Which of 10 crystals of space group I-4m2 that contain silicon has a formation energy of -0.49 eV/atom, within 0.10 eV/atom? We calculate the formation energy with LDA in Quantum ESPRESSO, one candidate at a time.

Each candidate is listed with its mean atomic mass, which is known beforehand.

```
candidate   mean atomic mass (u)
ZrHfSi2O8                  37.82
TiNiRuSi2                  52.76
Si3Ge2C                    40.25
HfTiSiGeO8                 37.92
ZrNiRuSi2                  61.43
ZrHfSiGeO8                 41.54
GaSi                       48.90
HfNbSiGeO8                 41.68
SiGe9                      68.18
HfSiGeSnO8                 43.83
```

Among crystals of space group I-4m2 that contain silicon, a higher mean atomic mass has mostly gone with a higher formation energy in earlier results. This guides which candidate to try next.

We start with ZrHfSiGeO8, which gives -3.26 eV/atom. The value is too low. ZrNiRuSi2, whose mean atomic mass is higher at 61.43 u, comes next and gives -0.84 eV/atom. This is too low, so we move to a crystal with a higher mean atomic mass: SiGe9, with 68.18 u. It gives 0.01 eV/atom. After three runs, we stop the search without having found the crystal we were looking for. The rule we followed, together with the values obtained so far, places the wanted mean atomic mass between 61.43 u and 68.18 u. No candidate left on the list lies in that interval. The nearest value we obtained was -0.84 eV/atom, for ZrNiRuSi2.